A target ionisation energy among films that contain rubidium

Among 12 films that contain rubidium, the search looks for one with an ionisation energy of 1.820 eV, within 0.100 eV. Each candidate is calculated separately with PBE in VASP. For each candidate, the band gap is already known from earlier calculations:

```
candidate	crystal structure	film	band gap (eV)
RbKCl2(110)	P4/mmm	13.1 Å	4.7
Rb2K3F5(001)	–	14 Å, Rb at the surface	4.7
CsRbI2(11-20)	R-3m	8.1 Å	3.2
RbNaTiF6(110)	F-43m	12.0 Å	4.2
RbKIBr(110)	P4/mmm	7.1 Å	4.0
Rb2BrCl(110)	P4/mmm	8.7 Å	3.8
Cs3RbK2Au6Se6(010)	–	11 Å, K at the surface	1.5
CsRbAu2Se2(010)	Amm2	7.2 Å	1.7
Rb4AuIrC4(11-20)	P-3m1	11.0 Å	0.5
RbLuSe2(11-20)	R-3m	8.3 Å	2.1
Rb2NiTe2(010)	Immm	8.2 Å	0.6
CsRbLu2Se4(010)	C2/m	8.4 Å	2.1
```

In films that contain rubidium, the ionisation energy is mostly higher when the band gap is larger, as earlier results show. The search uses this trend to pick candidates.

For CsRbLu2Se4(010), the first candidate, the result is 4.306 eV.

The result is too high, so the next candidate has a smaller band gap: Rb2NiTe2(010), with 0.6 eV. It gives 3.493 eV.

To lower the result, the search moves to a smaller band gap, choosing Rb4AuIrC4(11-20) (0.5 eV). Its result is 1.862 eV.

The result for Rb4AuIrC4(11-20), 1.862 eV, lies within the tolerance, and the search stops after three runs.